## Selection of films that contain gallium by ionisation energy

The search looked for an ionisation energy of 6.03 eV, within 0.03 eV, among 9 films that contain gallium. Each candidate was calculated in turn in VASP at the PBEsol level.

The following table lists the band gap of every candidate, as obtained in earlier calculations.

```
candidate          crystal structure                    film  band gap (eV)
GaIn4As2P3(11-20)                R3m                   4.2 Å            1.7
AlGa2SbAs2(100)                 Imm2                   4.1 Å            1.0
Ga5SbAs4(010)                     Cm                   4.1 Å            1.4
Ba9GaIn2N9(0001)                   –  8 Å, In at the surface            0.6
GaInAsP(010)                      Pm                  18.3 Å            0.9
GaCuTe2(110)                   I-42d                   8.5 Å            0.8
Al3Ga2As2P3(010)                  Cm                   7.8 Å            1.1
LaGaO3(100)                        –   8 Å, O at the surface            2.7
AlGa5P6(010)                      Cm                  11.5 Å            1.0
```

Earlier results for films that contain gallium showed that those with a larger band gap mostly had a higher ionisation energy, and this guided the choice of candidates.

For the first candidate, GaCuTe2(110), the result was 4.75 eV. To raise the value, GaIn4As2P3(11-20) was calculated next, its band gap being 1.7 eV and thus larger. The result was 5.32 eV. Since the value fell short of the target, the next candidate was LaGaO3(100), with a larger band gap of 2.7 eV. Its result was 6.04 eV. This crystal matched the target of 6.03 eV, and the search was ended after three runs.